We have 15 crystals of four elements and want the one whose formation energy is −0.988 eV/atom, give or take 0.100 eV/atom. Using r2SCAN in VASP, we compute the formation energy candidate by candidate.

We start from known values. Earlier calculations give the following mean nearest-neighbour distances:

```
candidate    structure  mean nearest-neighbour distance (Å)
AlIn2RuO6          R-3                                 1.96
Sr2ZrGeO6        Fm-3m                                 2.10
TiNbAl3Co3        R-3m                                 2.63
AlIn2SbP2        I-4m2                                 2.53
Ta3VW2N6          Pmm2                                 2.18
LaYRu6B4        P6/mmm                                 2.33
Al4SbAsP2        I-42m                                 2.44
Mg4PbAs2P2      P4/mmm                                 2.62
Ba2NbSnO6        Fm-3m                                 2.21
YAlGa2N4          C2/m                                 2.07
Zr8TeSe3N8        Imm2                                 2.31
ZnSn2Pb3Se6       P4mm                                 2.78
TaWSiC             R3m                                 2.27
AlGa2In3Sb6         P1                                 2.70
Y2Sc5GaN8         C222                                 2.26
```

Earlier results give a guide for crystals of four elements: when the mean nearest-neighbour distance is larger, the formation energy is mostly higher as well.

Our first calculation, for LaYRu6B4, gives −0.470 eV/atom. That is too high, so next we take a crystal with a smaller mean nearest-neighbour distance: Ta3VW2N6, whose mean nearest-neighbour distance is 2.18 Å. It gives −0.987 eV/atom. This is the crystal we were looking for, found after two runs.